At which strain along [1-100] under uniaxial stress does the band gap of GaInS2 (P-6m2) come to 1.18 eV, within 0.01 eV? Calculations with PBE+D3(BJ) in VASP are used to answer this. Calculations are available only at the following settings: -2.25, -1.5, -0.75 and 0 %.

The first setting tried is 0 %, and the value there is 1.04 eV. The search proceeds to -0.75 % and obtains 1.09 eV. This follows from the first run, made at the edge of the range, having returned too low a value, which left only one side to explore. A linear estimate based on the last two runs gives about -2.10 %. Taking the nearest available setting, -2.25 %, the result is 1.18 eV. This is within the tolerance, and the search ends after three runs.